# Searching over the pressure for a wanted mean nearest-neighbour distance of SrSnO3 (cubic perovskite)

Here we search for the pressure that gives SrSnO3 (cubic perovskite) a mean nearest-neighbour distance of 2.212 Å, to within 0.002 Å. The calculations are done with MACE-MPA-0, using MACE 0.3.16. We cannot choose any setting we like here. The only ones we can run are 0, 2.5, 5 and 10 GPa.

To start, we run the calculation at 0 GPa. It gives 2.225 Å.

The value so far is too high. We know that pressure usually brings the atoms closer together, so the next setting should lie on the side this points to. We try 2.5 GPa, which gives 2.212 Å. Because this is within the tolerance, the search is finished after two runs.